Using VASP 6.6.1 at the PBEsol level, we searched for the strain along [1-100] under uniaxial stress giving ZrMnO3 (R-3) a uniaxial stress of 1.204 GPa, within 0.300 GPa. Only -1.6, -0.8, +0.8 and +1.6 % can be used as settings for the runs.

The run at −1.6 % comes out at −2.619 GPa. So far the result is too low, and more stretching needs more tensile stress. That points to −0.8 %, which gives −1.283 GPa. Drawing a straight line through the last two results suggests about +0.69 %. The nearest setting we can use is +0.8 %, giving 1.267 GPa. That is within the tolerance of the target, so the search stops here.